The maximum zone-centre phonon frequency without LO shift of 12 crystals with the rock-salt structure is computed candidate by candidate at the PET-OMat-S level in UPET until a value of 274.5 cm⁻¹ within 7.0 cm⁻¹ is obtained. The volume per atom of each candidate, as known from earlier calculations, is listed in the following table.

```
candidate  volume per atom (Å³)
LuBi                      30.44
LuN                       13.43
TmAs                      23.74
GeC                       10.51
LuTe                      27.59
BaSe                      37.38
ScSe                      20.59
EuTe                      35.19
CdO                       13.69
NaH                       14.09
ScP                       18.83
LaSb                      35.11
```

For crystals with the rock-salt structure, it is known from earlier results that the maximum zone-centre phonon frequency without LO shift is mostly lower where the volume per atom is larger. This relation is applied when candidates are chosen.

The first candidate, NaH, yields a maximum zone-centre phonon frequency without LO shift of 468.9 cm⁻¹.

The value exceeds the target, so a candidate with a larger volume per atom is chosen. For LaSb (35.11 Å³), 108.2 cm⁻¹ is obtained.

A straight line through the last two results places the target at a volume per atom of about 25.42 Å³. Of the remaining candidates, TmAs (23.74 Å³) lies closest and gives 151.7 cm⁻¹.

The result lies below the target, and the next candidate is therefore ScP, whose volume per atom is smaller at 18.83 Å³. A value of 272.1 cm⁻¹ is obtained.

ScP gives 272.1 cm⁻¹ and thus meets the target, so no further candidates are calculated after four runs.